Finding the biaxial strain in the (11-20) plane that gives ZnHgS2 (R3m) a target mean nearest-neighbour distance

Using Stillinger-Weber in LAMMPS 22 Jul 2025, I searched for the biaxial strain in the (11-20) plane that gives ZnHgS2 (R3m) a mean nearest-neighbour distance of 2.364 Å, within 0.001 Å. My calculations cover -2.4, -1.6, -0.8 and 0 % and nothing else.

The first run, at 0 %, gives 2.387 Å. So far the result is too high, and stretching a crystal usually moves its atoms apart. I therefore tried −0.8 % next and got 2.379 Å. Drawing a straight line through the last two results, I expect the target at about −2.30 %. At −2.4 %, the nearest setting, I get 2.364 Å. With this, the search is done. The result is within the tolerance, and it took three runs.